We are looking for a crystal among 13 crystals of space group Cmmm whose maximum zone-centre phonon frequency without LO shift is 470.36 cm⁻¹ to within 20.00 cm⁻¹. The maximum zone-centre phonon frequency without LO shift is calculated for one candidate after another, using PET-OMat-S in UPET 0.3.1. For each candidate, the mean nearest-neighbour distance is known from previous calculations. These values are collected here.

| candidate | mean nearest-neighbour distance (Å) |
|---|---|
| MnCoF4 | 2.077 |
| MnNiF4 | 2.051 |
| CoAg | 2.659 |
| GeTeO4 | 1.984 |
| TiTaSi2 | 2.579 |
| Al6CoRh5 | 2.555 |
| ZrSiO4 | 1.865 |
| CaCd2S3 | 2.613 |
| NbW5 | 2.752 |
| Al6CuPt3Rh2 | 2.638 |
| Ti2AlGa | 2.810 |
| TaNbO4 | 2.036 |
| FeCoPt2 | 2.681 |

Among crystals of space group Cmmm, earlier results show that the maximum zone-centre phonon frequency without LO shift is mostly lower when the mean nearest-neighbour distance is larger. This guided which candidate we tried.

We begin the search with ZrSiO4 and obtain a maximum zone-centre phonon frequency without LO shift of 815.83 cm⁻¹. This is too high, so we next take a crystal with a larger mean nearest-neighbour distance: Al6CoRh5, whose mean nearest-neighbour distance is 2.555 Å. It gives 393.22 cm⁻¹. This is too low, so we next take a crystal with a smaller mean nearest-neighbour distance: MnCoF4, whose mean nearest-neighbour distance is 2.077 Å. It gives 470.08 cm⁻¹. This crystal fulfils the target of 470.36 cm⁻¹. It is the one we were looking for, found after three runs.